One by one, 15 crystals of space group I-4m2 can be calculated with PBEsol in VASP. The question is which of them has a maximum zone-centre phonon frequency without LO shift of 451.3 cm⁻¹, within 10.0 cm⁻¹. The table shows the bulk modulus for every candidate, taken from earlier calculations.

```
candidate    bulk modulus (GPa)
Mg2Zn2CdTe5               42.44
GaB2PN2                  214.40
Al2InAsP2                 75.12
BeCd2Te2S                 53.25
Y2ScInN4                 177.94
SrZnCuGe2                 73.33
Mg4CdSe3S2                52.65
AlB2Sb2P                  88.95
Zn4CdSe3S2                67.34
AlIn4As5                  58.21
Cd5Te4Se                  42.96
Si5C                     114.42
Mg2Zn2CdSe5               54.99
Be2Cd3TeS4                66.89
In2BSb2As                 59.84
```

The search is guided by earlier results for crystals of space group I-4m2, in which a higher bulk modulus usually came with a higher maximum zone-centre phonon frequency without LO shift.

1. Calculated first, In2BSb2As yields a maximum zone-centre phonon frequency without LO shift of 475.4 cm⁻¹.
2. That is too high, so the next candidate should have a lower bulk modulus: BeCd2Te2S, at 53.25 GPa. It gives 457.6 cm⁻¹.

This is the crystal the search was looking for, found after two runs.